Our task is to find, among 14 crystals of space group P3m1 that contain sulfur, a crystal whose volume per atom is 29.1 Å³, within 0.5 Å³. We use PBEsol in VASP 6.6.1 and calculate one candidate after another.

The mean atomic mass is already known for every candidate. Here it is:

```
candidate    mean atomic mass (u)
Mg3HgTe2SeS                    80
MgCd2HgS4                      72
Cr2SeS                         54
Cd2Hg2SeS3                    100
Zn2Be2SeS3                     40
Cd4HgS5                        81
ZnHgSO                         79
Cd2SeS                         84
CaZn3SeS3                      51
HgSnS2                         96
Zn2CdSeS2                      64
NaGaSO                         35
ZnHg2Te2S                     126
Mg6SeS5                        32
```

We can use a trend seen in earlier results for crystals of space group P3m1 that contain sulfur. Those with a higher mean atomic mass mostly have a larger volume per atom, which tells us where to look.

We start with MgCd2HgS4. Its volume per atom comes out as 24.4 Å³.

That is too low, so next we try a crystal with a higher mean atomic mass: Cd2Hg2SeS3, whose mean atomic mass is 100 u. It gives 26.0 Å³.

Too low. So we look for a higher mean atomic mass and choose ZnHg2Te2S, at 126 u. Its result is 29.1 Å³.

This crystal meets the target of 29.1 Å³, so no more candidates need to be checked. In total the search took three runs.